The search determines the thickness of a film with (101) faces at which the mean nearest-neighbour distance of PtRh (P4/mmm) reaches 2.7497 Å to within 0.0004 Å, using MACE-MPA-0 calculations in MACE. The computed data cover only the settings 6.8, 11.3, 15.8 and 20.3 Å.

The first run, at 11.3 Å, gives 2.7465 Å. This is too low, and the direction is not yet known, so a second run is made at 20.3 Å, giving 2.7495 Å. This is within the tolerance of the target, and the search ends.